The question is at which share of Hf replaced by Ta the lattice parameter a of HfZn2 (cubic Laves) reaches 7.2038 Å, within 0.0030 Å. This can be answered with calculations using PBEsol in VASP 6.6.1. Runs can be set up at 0, 6.25, 12.5 and 25 %, but not at any setting other than these.

I started at 0 %, which gives 7.2308 Å. The first run used a setting at one end of the range, and its value came out too high. That leaves only the settings on one side, so the next run uses 12.5 %. It gives 7.2021 Å. That is within tolerance of the target, so the search stops here. For reference, interpolation between the runs puts exactly 7.2038 Å at about 11.76 %.